The target is a volume per atom of 19.8 Å³, with a tolerance of 0.7 Å³, among 15 crystals of two elements. Each candidate is calculated in turn with PBE+TS in VASP.

Already available for all candidates is the mean atomic mass, given in this table.

| candidate | mean atomic mass (u) |
|---|---|
| GaAs (wurtzite) | 72.32 |
| HgSe (zinc blende) | 139.78 |
| GaN (wurtzite) | 41.87 |
| ScF3 (ReO3 type) | 25.49 |
| HgS (zinc blende) | 116.33 |
| GaP (wurtzite) | 50.35 |
| BeTe (zinc blende) | 68.31 |
| Mg3Sb2 (P-3m1) | 63.29 |
| InAs (zinc blende) | 94.87 |
| HfC (rock salt) | 95.25 |
| GaAs (zinc blende) | 72.32 |
| PbSe (rock salt) | 143.09 |
| ZnS (wurtzite) | 48.72 |
| BN (zinc blende) | 12.41 |
| ScAl3 (Cu3Au type) | 31.48 |

Within crystals of two elements, earlier results point to a larger volume per atom for those with a higher mean atomic mass, in most cases. This serves as a guide in the search.

The first candidate is ScAl3, and its volume per atom comes out as 15.8 Å³.

With the result too low, ZnS follows, having a higher mean atomic mass of 48.72 u. It gives 20.0 Å³.

The search ends here, since this crystal meets the target of 19.8 Å³.